# Adjusting share of Ag replaced by Au to reach a target lattice parameter a in Ag (fcc)

Goal: find the share of Ag replaced by Au at which the lattice parameter a of Ag (fcc) equals 4.069 Å to within 0.002 Å. Method: PBEsol calculations in VASP 6.6.1. Only the following settings can be used in a run: 0, 25, 50, 75 and 100 %.

At 0 %, the first run gives 4.051 Å. The result of the first run, made at the edge of the range of settings, was below the target. This leaves settings on one side only. Of these, 50 % is run next, with the result 4.061 Å.

A linear estimate from the last two runs puts the target near 90 %. We use the closest available setting, 100 %. It gives 4.081 Å. The linear estimate from the last two runs is about 70 %. At 75 %, the nearest available setting, the result is 4.070 Å. This is within the tolerance, so the search ends.

For reference, the runs described so far are given below in the order of calculation.

| share replaced (%) | a (Å) |
|---|---|
| 0 | 4.051 |
| 50 | 4.061 |
| 100 | 4.081 |
| 75 | 4.070 |